### Finding the biaxial strain in the (001) plane that gives ZnCd2HgS4 (Pm) a chosen in-plane stress

At which biaxial strain in the (001) plane does the in-plane stress of ZnCd2HgS4 (Pm) reach 1.25 GPa, within 0.30 GPa? We answer this with calculations using PBEsol in VASP. For this question, the set of allowed settings is fixed: -3, -1.5, +1.5 and +3 %.

At -3 %, the first run gives -2.65 GPa. At this point the result is too low. It is known that more stretching needs more tensile stress. Applying this, the next setting is +1.5 %, and the run gives 1.34 GPa. This result is within the tolerance, and the search ends after two runs.